Which strain along [001] under uniaxial stress gives Mg2Pb (antifluorite) a transverse strain of -0.38 %, within 0.09 %? Runs with PBE in GPAW settle it. The available settings are -3, -1.5, +1.5 and +3 %, and no others can be run.

A run at +3 % yields -0.78 %. So far the result is too low. Because a crystal that is stretched in one direction usually shrinks across it, the search moves to +1.5 %, which gives -0.41 %. The result lies within the tolerance, so no further run is needed.